**Locating a target surface energy within a set of films with (311) faces**

The aim was to identify, among 10 films with (311) faces, a crystal whose surface energy is 2.37 J/m² to within 0.06 J/m², with each candidate calculated in turn by PET-OMat-S in UPET.

The following table collects the mean nearest-neighbour distances of the candidates, which are known from earlier calculations.

| candidate | crystal structure | film | mean nearest-neighbour distance (Å) |
|---|---|---|---|
| Na2Te(311) | antifluorite | 8.7 Å | 2.955 |
| Mg2Si(311) | antifluorite | 11.4 Å | 2.636 |
| Mo(311) | bcc | 3.8 Å | 2.386 |
| V(311) | bcc | 5.9 Å | 2.436 |
| Ni3Ge(311) | Cu3Au type | 6.4 Å | 2.388 |
| GaFe3(311) | Cu3Au type | 4.3 Å | 2.430 |
| Ni(311) | fcc | 9.5 Å | 2.420 |
| MnNi3(311) | Cu3Au type | 4.2 Å | 2.360 |
| Co(311) | fcc | 13.8 Å | 2.439 |
| Mg2Ge(311) | antifluorite | 17.3 Å | 2.694 |

Earlier results for films with (311) faces show that those with a larger mean nearest-neighbour distance mostly have a lower surface energy. This guides the choice among the candidates.

Calculated first, Mg2Si(311) has a surface energy of 1.10 J/m². Since the result falls short of the target, we moved to a smaller mean nearest-neighbour distance and calculated MnNi3(311) (2.360 Å), obtaining 2.41 J/m². The search therefore ends with this crystal, which is the one that was sought.